# A screen of crystals of space group Immm for a chosen Young's modulus

The aim was to identify which of 11 crystals of space group Immm had a Young's modulus of 328 GPa within 10 GPa. Candidates were calculated one after the other with PET-OMat-S in UPET 0.3.1.

Prior calculations supplied the volume per atom for the candidates, which is tabulated as follows.

```
candidate   volume per atom (Å³)
TiVGe2                     15.37
CdPb2S3                    25.01
TbIrSi2                    17.95
Ir3WO8                     11.25
Co2PtGe6                   16.22
WB4                         8.59
Mg2MnSe3                   20.69
Mg3NiC4                    10.78
CuAgAu2Sn2                 19.83
CdPb2Se3                   27.92
FeCo5NiPt                  11.68
```

For crystals of space group Immm, earlier results indicated that the Young's modulus was mostly lower when the volume per atom was larger. The choice of candidates followed this trend. The first candidate was CuAgAu2Sn2, with a calculated Young's modulus of 63 GPa. Since the value fell short of the target, the next candidate was chosen with a smaller volume per atom. The calculation for Mg3NiC4 (10.78 Å³) yielded 182 GPa. This result was too low, so a crystal with a smaller volume per atom was taken next: WB4, with 8.59 Å³, gave 475 GPa. The interval from 8.59 Å³ to 10.78 Å³ in volume per atom was indicated by the results and the search rule as the location of the wanted crystal. No untried candidate lay within it, so the search was closed. The closest computed value was that of Mg3NiC4, 182 GPa.